From 10 crystals that contain silicon, a crystal with a band gap of 7.53 eV, within 0.20 eV, was sought. Each candidate was calculated individually with PBE0@PBE in GPAW 26.7.0. These calculations were performed on structures previously relaxed with r2SCAN.

The table below lists the mean atomic mass, known in advance for each candidate.

```json
[
  {"candidate": "Sr2Si", "structure": "antifluorite", "mean atomic mass (u)": 68},
  {"candidate": "Si3GeO8", "structure": "P312", "mean atomic mass (u)": 24},
  {"candidate": "SnSiO4", "structure": "C222_1", "mean atomic mass (u)": 35},
  {"candidate": "Si2Sn", "structure": "Imm2", "mean atomic mass (u)": 58},
  {"candidate": "Si3GeO8", "structure": "P-4m2", "mean atomic mass (u)": 24},
  {"candidate": "SiGe", "structure": "Ama2", "mean atomic mass (u)": 50},
  {"candidate": "SiGeO4", "structure": "I4_1md", "mean atomic mass (u)": 27},
  {"candidate": "Zn4SiGe3N8", "structure": "P1", "mean atomic mass (u)": 39},
  {"candidate": "Si15Ge", "structure": "Amm2", "mean atomic mass (u)": 31},
  {"candidate": "Si2GeSnO8", "structure": "Pm", "mean atomic mass (u)": 31}
]
```

Earlier results for crystals that contain silicon showed that those with a higher mean atomic mass mostly had a smaller band gap. This guided the choice of candidates.

1. The search began with SiGe, which gave 1.64 eV.
2. As the last result was too low, the search moved to a lower mean atomic mass and took Si3GeO8 (P312) (24 u), giving 7.42 eV.

With this result, the crystal that was looked for had been found.